Sought: one of 8 crystals of space group Pmn2_1 with a minimum direct gap of 0.72 eV, within 0.08 eV. Candidates are calculated one at a time with PBE in GPAW. Earlier calculations give the volume per atom for each candidate, as follows.

| candidate | volume per atom (Å³) |
|---|---|
| OsSnS | 18.47 |
| TiGeO4 | 10.25 |
| Al2AsP | 22.21 |
| SiGe2 | 22.67 |
| NbVS5 | 30.80 |
| Al4SiGeS10 | 21.91 |
| CaMgF4 | 11.66 |
| HfNF | 14.00 |

Earlier results for crystals of space group Pmn2_1 show that a larger volume per atom mostly goes with a smaller minimum direct gap. This guides the choice of candidates.

1. Starting with TiGeO4 gives a minimum direct gap of 1.56 eV.
2. Too high. Next is a crystal with a larger volume per atom: HfNF, at 14.00 Å³. It gives 2.75 eV.
3. The result for HfNF moved away from the target, against the rule of thumb, so volume per atom is not all that counts. Because the result is too high, Al4SiGeS10 is calculated next. Its volume per atom of 21.91 Å³ is larger, and it yields 2.06 eV.
4. This is too high, so the next candidate has a larger volume per atom: NbVS5, with 30.80 Å³. It gives 0.67 eV.

This is within the tolerance, and the search stops at this crystal after four runs.